Li2GaAu (F-43m): which pressure gives a volume per atom of 13.52 Å³, to within 0.10 Å³? Calculations with r2SCAN in GPAW should answer this. Only 0, 5, 10 and 15 GPa can be run, and nothing else is available.

The first calculation, at 15 GPa, comes out at 12.76 Å³. 5 GPa next, because the value is too low and pressure lowers the volume per atom. Result: 13.94 Å³. Drawing a straight line through the last two points puts the target near 8.6 GPa. The closest setting on offer is 10 GPa. Result: 13.28 Å³. Result: no setting found. 5 GPa and 10 GPa bracket the target of 13.52 Å³ but both miss it by more than the tolerance, and no setting lies between them. Best is 10 GPa (13.28 Å³). Linear estimate for the target: about 8.2 GPa.

All runs described above are listed below in the order in which they were made.

| pressure (GPa) | volume per atom (Å³) |
|---|---|
| 15 | 12.76 |
| 5 | 13.94 |
| 10 | 13.28 |